Among 12 sheets that contain sulfur I want to find one with an electron affinity of 6.21 eV, within 0.07 eV. The electron affinity is computed with rev-vdW-DF2 in Quantum ESPRESSO 7.5 for one candidate after another. The table below lists the band gap of every candidate, taken from earlier calculations.

```
candidate           form  band gap (eV)
Sn2SbS2I3       2 layers            1.0
SnPS3           3 layers            1.5
HfS2            4 layers            0.4
Bi2Sb2Te5S  single layer            0.7
ZrHfS4      single layer            1.1
Hf2SnS6         2 layers            0.9
ZrS2        single layer            1.1
W2SeS3          4 layers            1.0
MgSnP2S6        2 layers            1.7
Hf3Se5S     single layer            0.7
SnSO4       single layer            4.4
Zr2Hf3S10       2 layers            1.1
```

Among sheets that contain sulfur, a larger band gap has mostly gone with a smaller electron affinity in earlier results, so I let that steer the search. For ZrHfS4, the first candidate, I find 5.42 eV. The result is too low. The next candidate should have a smaller band gap, so I take HfS2, with 0.4 eV, and obtain 6.17 eV. With 6.17 eV, HfS2 meets the target. I needed two runs to get there.